The question addressed was at what biaxial strain in the (001) plane the maximum zone-centre phonon frequency without LO shift of CaClF (P4/nmm) would be 361.55 cm⁻¹, with a tolerance of 2.00 cm⁻¹. It was answered by a series of PBEsol calculations in VASP 6.6.1. The calculations were restricted to -3, -1.5, 0, +1.5 and +3 %, and no other settings were available.

Starting at -1.5 %, the calculation gave a value of 349.25 cm⁻¹.

The result fell short of the target. With only one run, the direction of change was not yet known, so a further run was made at -3 %, which gave 361.07 cm⁻¹. This value satisfied the tolerance set for the target, and the search finished after two runs in total.